**Tuning the mean nearest-neighbour distance of NbInO4 (Cmmm) by changing the biaxial strain in the (001) plane**

We searched for the biaxial strain in the (001) plane at which NbInO4 (Cmmm) had a mean nearest-neighbour distance of 1.994 Å, allowing a deviation of 0.001 Å. All runs used LDA in SIESTA 5.4.2. We could only run calculations at -1, 0, +1 and +2 %, so we limited the search to these settings.

At +2 %, the first calculation gave 2.009 Å. We were too high at this stage. Since stretching a crystal usually moves its atoms apart, we moved to +1 %, on the side that should correct this. That run gave 2.001 Å.

From the last two points, a straight line gave about +0.1 % for the target. The nearest available setting was 0 %. It gave 1.994 Å. This met the target of 1.994 Å within the tolerance, so we stopped.